This section searches 10 crystals of space group F-43m for one with an elastic constant C12 of 182 GPa, to within 4 GPa. Candidates are calculated one at a time with PET-MAD-S 1.6+D3(BJ) in UPET 0.3.1.

For each candidate, the volume per atom is already known from earlier calculations. These values are listed below.

```
candidate  volume per atom (Å³)
SiGe5N8                   9.493
ZrSiO4                   23.098
Si4GePbN8                 9.427
SnSiO4                   22.108
HfSi4GeN8                 9.224
LiHfAlPd                 15.369
TiSi4GeN8                 8.860
LiZrAlPd                 15.635
LiTiAlPd                 14.139
HfSiO4                   22.825
```

The choice was guided by a trend seen in earlier results for crystals of space group F-43m, namely that a larger volume per atom mostly comes with a lower elastic constant C12. As a starting point, LiTiAlPd is calculated, giving an elastic constant C12 of 95 GPa. This is too low, so a crystal with a smaller volume per atom is tried next: TiSi4GeN8, whose volume per atom is 8.860 Å³. It gives 185 GPa. The result agrees with the target of 182 GPa within the tolerance, and the search among the crystals ends here.